At which biaxial strain in the (001) plane does the strain normal to the plane of GaNi2As (Pmc2_1) come to 1.122 %, within 0.200 %? This is answered with calculations in VASP, using PBEsol. Calculations are available only at -2, -1, +1 and +2 %.

The first setting tried is +2 %. The calculation gives -2.306 %. The last value was too low. It is known that a crystal that is stretched in a plane usually gets thinner across it. We therefore try +1 %. With this setting the result is -1.151 %.

By a linear estimate, the target lies at about -1.0 %. We take the nearest available setting, -1 %. The result is 1.150 %. The result lies within the tolerance. The search took three runs in total.